Matching a required substitution energy within point defects in crystals that contain phosphorus

The task is to find, among 13 point defects in crystals that contain phosphorus, one whose substitution energy is 1.28 eV within 0.05 eV. The substitution energy comes from PBEsol calculations in Quantum ESPRESSO 7.5, run for one candidate at a time. The table lists the distance to the site's neighbours for each candidate, as obtained in earlier calculations.

| candidate | crystal structure | defect | mean distance to neighbours (Å) |
|---|---|---|---|
| TaNb5As3P3 | C2 | Se-doped, cell of 36 atoms | 2.59 |
| Al2PN | R-3m | Si-doped, cell of 28 atoms | 2.47 |
| LiMnPO4 | I-4 | Co-doped, cell of 35 atoms | 1.96 |
| GaInP2 | P-4m2 | Si-doped, cell of 32 atoms | 2.46 |
| LaP | rock salt | Ca-doped, cell of 32 atoms | 3.00 |
| Ga4AsP3 | P-43m | Ge-doped, cell of 32 atoms | 2.39 |
| AlP | zinc blende | Mg-doped, cell of 32 atoms | 2.49 |
| Hf3Ru3As2P | P-6 | Sb-doped, cell of 27 atoms | 2.69 |
| In3P2N | Pm | Ge-doped, cell of 24 atoms | 2.58 |
| Al2AsP | R3m | Ge-doped, +0.5% biaxial strain in the (0001) plane, cell of 28 atoms | 2.45 |
| BPS4 | I-4 | Ge-doped, cell of 30 atoms | 2.37 |
| In4SbAsP2 | P-42m | Te-doped, cell of 32 atoms | 2.86 |
| YCuAsP | P4/nmm | Hf-doped, cell of 32 atoms | 2.92 |

Earlier results for point defects in crystals that contain phosphorus show that those with a larger distance to the site's neighbours mostly have a lower substitution energy. That guides the choice of the next candidate.

For Se-doped TaNb5As3P3, the first candidate, the result is 0.47 eV. Too low. The next candidate is Ge-doped BPS4, whose distance to the site's neighbours is smaller at 2.37 Å, and it gives 1.67 eV. The straight line through the two most recent results crosses the target at a distance to the site's neighbours of about 2.44 Å. Ge-doped Al2AsP, at 2.45 Å, is the closest candidate left and gives 1.74 eV. Against the rule of thumb, Ge-doped Al2AsP took the value further from the target. Clearly the distance to the site's neighbours does not decide everything, and the search continues. To bring the value down, the next candidate has a larger distance to the site's neighbours: Ge-doped In3P2N (2.58 Å). The result is 0.70 eV. A linear estimate from the last two points places the target near a distance to the site's neighbours of 2.51 Å. The nearest candidate left is Mg-doped AlP (2.49 Å), which gives 1.27 eV. That matches the target within the tolerance, so the search stops with this crystal.